Finding the biaxial strain in the (0001) plane that gives Ti2VSnSe8 (P-3m1) a set maximum atomic spin moment

We calculate the maximum atomic spin moment of Ti2VSnSe8 (P-3m1) with PBE+D3(BJ) in VASP 6.6.1 at several values of the biaxial strain in the (0001) plane until it equals 0.959 μB within 0.010 μB. The calculations can be run at -3.6, -2.4, -1.2 and 0 % and at no other setting.

First, at −2.4 %, the result is 1.110 μB. Too high, and one run shows no direction, so a second run follows at −1.2 %: 1.184 μB. That went the wrong way, so −3.6 % is tried instead and gives 0.955 μB. This is within the tolerance of the target, so the search ends. Exactly 0.959 μB would need about −3.57 %, by interpolation between runs.